**Tuning the mean nearest-neighbour distance of Co6Pd (C2/m) by biaxial strain in the (100) plane**

A series of PET-OMat-S calculations in UPET was undertaken to establish the biaxial strain in the (100) plane at which the mean nearest-neighbour distance of Co6Pd (C2/m) lies within 0.002 Å of 2.414 Å. Only the settings -3, -2, -1 and 0 % are open to calculation in the present work.

The initial run was made at −2 % and produced 2.434 Å. Because stretching a crystal usually moves its atoms apart, a value that is too high indicates which side of the range to pursue. The run at −3 % was chosen on that basis and yields 2.415 Å. The result is within the tolerance, so no further runs are required.